**Adjusting share of S replaced by Se to reach a given mean nearest-neighbour distance in Sb2S3 (single layer)**

At which share of S replaced by Se does Sb2S3 (single layer) have a mean nearest-neighbour distance of 2.610 Å, within 0.007 Å? This is determined with PBEsol calculations in VASP 6.6.1. Only the following settings are available for runs: 0, 16.7, 66.7, 83.3 and 100 %.

At 16.7 %, the result is 2.514 Å.
The first value was too low. A run at 0 %, made to find the direction, gives 2.496 Å.
Wrong direction. A run at 66.7 %, on the other side, gives 2.580 Å.
A linear estimate from the last two runs puts the target at about 91 %. The run at 83.3 %, the closest setting, gives 2.608 Å.
With this result inside the tolerance, the search ends. It took four runs.